Using MACE-MPA-0 in MACE 0.3.16, I search for the biaxial strain in the (001) plane that gives Zr3N2O3 (Cmc2_1) a volume per atom of 14.923 Å³, with a tolerance of 0.020 Å³. Calculations can be run at 0, +0.75, +1.5 and +2.25 %, but not at values in between or beyond these.

At 0 %, the first calculation yields 14.802 Å³. At this point the result was too low. It is known that stretching a crystal usually gives it more volume, so the next run used +1.5 % and gave 15.066 Å³.

The straight line through the last two results crosses the target at about +0.69 %. At the nearest setting, +0.75 %, I get 14.932 Å³. The value is within the tolerance, which completes the search in three runs.

All runs described so far are summarized below, listed in the order they were made.

```
strain (%)  volume per atom (Å³)
0                         14.802
1.5                       15.066
0.75                      14.932
```